Goal: a volume per atom of 20.258 Å³, within 0.900 Å³, among 14 crystals that contain beryllium. Candidates are run singly with PET-MAD-S 1.6 in UPET 0.3.1. The table gives the known mean atomic mass of every candidate.

\begin{tabular}{lrr}
\hline
candidate & structure & mean atomic mass (u) \\
\hline
MgBe2N2 & P-3m1 & 14 \\
BeF2 & P6\_222 & 16 \\
BeCd2 & Amm2 & 78 \\
Zn3BeCd4Te8 & Pm & 105 \\
BeHgS2 & P-4m2 & 68 \\
MgBeC4 & Cmmm & 14 \\
ZnBe2CdTe3Se & Cm & 82 \\
BeSe & zinc blende & 44 \\
K2Be2AsP & P-6m2 & 34 \\
ZnBeGeSnP4 & I-4 & 49 \\
BeHgSn2As4 & I-4 & 93 \\
HfBeSi & P6\_3/mmc & 72 \\
Mg2Zn3BeTe6 & P3m1 & 85 \\
Be2C & antifluorite & 10 \\
\hline
\end{tabular}

The choice is guided by earlier results for crystals that contain beryllium: where the mean atomic mass is higher, the volume per atom is mostly larger as well.

Candidate one, Be2C, yields 6.748 Å³.

BeHgS2 follows, chosen for its higher mean atomic mass of 68 u. Result: 19.506 Å³.

The target is met within the tolerance, and this crystal ends the search.